Crystals of space group Pmm2: search for a prescribed formation energy

From a set of 9 crystals of space group Pmm2, a crystal with a formation energy of -2.96 eV/atom is sought, with a tolerance of 0.09 eV/atom. The formation energy is computed for one candidate at a time using SevenNet-0 in SevenNet.

The mean atomic mass is already known for each candidate and is listed in the following table.

```
candidate,mean atomic mass (u)
CaS3,34.1
ScTaSn2O6,55.9
TiVCo2,54.2
CoRu11,97.6
Al6CoNi3Rh2,50.2
ZrHf2SiO8,50.4
IrRu3,123.9
Lu2Ga2SbAsP2,93.5
Al2In2SbAs2P,73.3
```

The selection of candidates is guided by earlier results for crystals of space group Pmm2, in which a higher mean atomic mass mostly goes with a higher formation energy. IrRu3 is taken as the first candidate. The calculated formation energy is -0.04 eV/atom. This is too high, so a crystal with a lower mean atomic mass is chosen next: ZrHf2SiO8, with a mean atomic mass of 50.4 u. It gives -3.00 eV/atom. With this result the search is complete after two runs. The crystal matches -2.96 eV/atom within the tolerance.